In this example we have 11 crystals of space group Pmm2 and want to find one whose band gap is 0.65 eV, within 0.09 eV. The band gap is calculated for one candidate at a time, using PBE in Quantum ESPRESSO. The structures used here were not relaxed with the same method but had been relaxed beforehand with PBEsol. For each candidate the mean atomic mass is known in advance, as the following table shows.

| candidate | mean atomic mass (u) |
|---|---|
| Co3Cu3Sn2 | 75.61 |
| KLaZr2O6 | 45.64 |
| Pd2SiGe | 78.39 |
| InBSbAs | 80.58 |
| LiZr2BiS6 | 59.07 |
| AlGaIn2As2P2 | 67.27 |
| Al2GaInN4 | 36.82 |
| AuMo2BiO6 | 69.38 |
| Ta2O5 | 63.13 |
| CuIrWMo | 133.89 |
| Al5GaAs6 | 54.51 |

For crystals of space group Pmm2, earlier results suggest that a higher mean atomic mass usually goes together with a smaller band gap. This gives us a useful hint about which candidate to try next.

A first calculation for Co3Cu3Sn2 gives 0.00 eV. Since the result is too low, the next candidate should have a lower mean atomic mass. LiZr2BiS6, at 59.07 u, gives 1.18 eV. Estimate by straight line: mean atomic mass ≈ 66.50 u. Next AlGaIn2As2P2 (67.27 u): 0.69 eV. That is close enough to 0.65 eV, which makes this crystal the one we wanted. We needed three runs to find it.